Worked exercise: using PBEsol in VASP 6.6.1, determine the biaxial strain in the (0001) plane for which the density of GaBSbAs (R3m) equals 5.45 g/cm³ to within 0.01 g/cm³. Only the settings 0, +0.8, +1.6 and +2.4 % can be computed. Intermediate values are not available.

Starting at 0 %, the result is 5.67 g/cm³.

Our value is too high at this stage. Since stretching a crystal usually lowers its density, the next setting to try is +1.6 %, and it gives 5.52 g/cm³.

A linear estimate from the last two runs puts the target at roughly +2.35 %. The nearest setting we can use is +2.4 %, and there the result is 5.45 g/cm³.

That result is close enough to the target of 5.45 g/cm³, and the search ends after three runs.